Setting biaxial strain in the (001) plane to reach a given band gap in SrHfAl6O12 (C2)

At which biaxial strain in the (001) plane does SrHfAl6O12 (C2) have a band gap of 5.108 eV, within 0.006 eV? To be answered by HSE06@PBE calculations in GPAW 26.7.0. Geometry from a prior relaxation with PBE. Runs are available only at -1.5, -0.75, 0, +0.75 and +1.5 %.

Initial setting 0 %, result 5.169 eV. To see which way to go from a value that is too high, run at +0.75 %. It gives 5.140 eV. A line through the last two results gives about +1.58 %. Nearest setting is +1.5 %, result 5.108 eV. This is within the tolerance around the target of 5.108 eV, so the search ends here after three runs.